Calculations with PBE in CP2K are performed on one candidate at a time to find which of 13 crystals that contain calcium has an effective electron mass of 0.23 mₑ, within 0.03 mₑ.

Values of the band gap are available from earlier calculations for all candidates and are collected in the table below.

```
candidate,structure,band gap (eV)
Ca3WO6,P2_1/c,3.11
CaF2,fluorite,7.04
CaZn5O6,P-4m2,0.97
Ca2NF,P-3m1,1.59
SrCaHf2O6,Pmm2,3.78
CaCu2O2,I4_1/amd,1.50
CaZn3Cd2O6,P3m1,0.46
Ba2SrCaTi4O12,I4/mmm,1.71
BaCa2AsP,P4mm,1.63
CaCN2,R-3m,3.57
Ca2MgCdF8,Pmm2,4.73
SrCaF4,R-3m,6.74
CaMgTi2O6,Imm2,2.34
```

Among crystals that contain calcium, a larger band gap has been found in earlier results to go mostly with a larger effective electron mass, and the selection was guided accordingly.

1. The first candidate is CaCN2, for which an effective electron mass of 0.62 mₑ is obtained.
2. The value is too high, and CaZn3Cd2O6, having a smaller band gap of 0.46 eV, is therefore examined. It gives 0.15 mₑ.
3. A straight line through the last two results places the target at a band gap of about 0.99 eV. Of the remaining candidates, CaZn5O6 comes nearest (0.97 eV) and gives 0.20 mₑ.

This crystal is therefore the one that was sought, and the search was concluded after three runs.